**Determination of the biaxial strain in the (010) plane at which WSb2O6 (Aea2) attains a prescribed in-plane stress**

The biaxial strain in the (010) plane at which the in-plane stress of WSb2O6 (Aea2) attains -2.7 GPa, to within 0.2 GPa, is to be determined. For this purpose, calculations are carried out with PBEsol using VASP 6.6.1. The settings open to calculation are restricted to -2, -1, +1 and +2 %.

A value of -1.3 GPa results from the first run, at -1 %. The value obtained so far is too high. Since more stretching needs more tensile stress, the next run is made at -2 %, which gives -2.7 GPa. This is within the tolerance, and the search ends.